We ask at which pressure the lattice parameter c of Cs2Pb2Br3Cl3 (P4mm) reaches 11.5318 Å, within 0.0100 Å. PBEsol calculations in VASP answer this. Calculations are available only at 0, 0.5, 1 and 2 GPa.

We start at 0 GPa. This gives 11.6189 Å. The current result is too high. It is known that pressure usually shortens the lattice parameters. The search therefore moves to 0.5 GPa, which gives 11.5350 Å. At 0.5 GPa, the result is 11.5350 Å. This is within the tolerance. The search needed two runs.